The aim was an in-plane stress of -2.140 GPa for ZrPCl (P3m1), to within 0.200 GPa, by adjusting the biaxial strain in the (0001) plane. The calculations used PBE+D3(BJ) in GPAW 26.7.0. Runs are possible at -1.6, -0.8, +0.8 and +1.6 % and at no other settings.

At +1.6 %, the calculation gives 1.886 GPa. Because more stretching needs more tensile stress, and the current value is too high, the appropriate next step is +0.8 %. The run there gives 0.971 GPa. A straight line through the last two runs reaches the target at about -1.92 %. The nearest available setting is -1.6 %, which gave -2.128 GPa. This agrees with -2.140 GPa within the tolerance, so no further runs are needed.

Below is a summary of every run mentioned above, listed in the order in which it was made.

\begin{tabular}{lr}
\hline
strain (\%) & in-plane stress (GPa) \\
\hline
1.6 & 1.886 \\
0.8 & 0.971 \\
-1.6 & -2.128 \\
\hline
\end{tabular}